# Matching the density of AlPt (P2_13) to a target through the pressure

Using UPET and PET-OMAD-S, we sought the pressure at which the density of AlPt (P2_13) comes to 13.3 g/cm³, with a tolerance of 0.1 g/cm³. The calculations are limited to 0, 2.5, 5 and 7.5 GPa.

The run at 0 GPa comes first and gives 12.8 g/cm³. Because pressure raises the density, a result that is too low points to 2.5 GPa. That run gives 13.0 g/cm³. Still short of the target after the last step, we go further to 5 GPa, which yields 13.1 g/cm³. The step helped but fell short. A run further on, at 7.5 GPa, gives 13.3 g/cm³. The target, 13.3 g/cm³, is met within tolerance, and the search ends.